Runs with PBE in GPAW are used to determine the shear strain between [001] and [110] at which Mg3CdTe4 (P-43m) has a band gap of 1.715 eV, within 0.005 eV. Results can only be obtained for 0, +1.12, +2.25 and +3.38 %.

Starting at 0 %, the result is 1.781 eV. With the first result too high at an end of the range, only one side of the settings was left to try. Setting +1.12 % came next and yielded 1.749 eV. The last two runs, joined by a straight line, reach the target at approximately +2.3 %. The next run is therefore at +2.25 %, which gives 1.714 eV. This meets the target within the tolerance, so the search is complete after three runs.